Among 10 crystals that contain germanium, a crystal with an effective electron mass of 0.353 mₑ, within 0.020 mₑ, is sought. Candidates are calculated one after another with PBE, using the unnamed code. For each candidate, the band gap has already been calculated. The values are as follows.

```
candidate	structure	band gap (eV)
Hf3Ge3N8	Cc	2.3
ZrHfGe2O8	Pm	3.7
Ge2Pb2TeSe3	Cm	0.4
Ag2GeS3	Cc	0.3
Zr2HfGeO8	Pmm2	1.0
ZnCdGeO4	Pmma	0.6
LuNbSiGeO8	I-4m2	2.9
SiGe2SnO8	P1	3.0
GeSnO4	Cmmm	0.7
CaMgGe	half-Heusler	0.7
```

The choice of the next candidate is guided by earlier results for crystals that contain germanium, in which a larger band gap is mostly accompanied by a larger effective electron mass.

1. The first crystal taken up is LuNbSiGeO8, and its effective electron mass is found to be 2.528 mₑ.
2. The result lies above the target. Moving to a smaller band gap, the next candidate is Ag2GeS3 (0.3 eV), which gives 0.094 mₑ.
3. The straight line defined by the two most recent results reaches the target at a band gap near 0.6 eV. Accordingly, ZnCdGeO4 is calculated next, its band gap of 0.6 eV being the closest among those left. The result is 0.163 mₑ.
4. A straight line through the last two results puts the target at a band gap of about 1.4 eV. Of the remaining candidates, Zr2HfGeO8 comes closest (1.0 eV), and it gives 0.361 mₑ.

This satisfies the tolerance, so the crystal is the one sought. The search required four runs in total.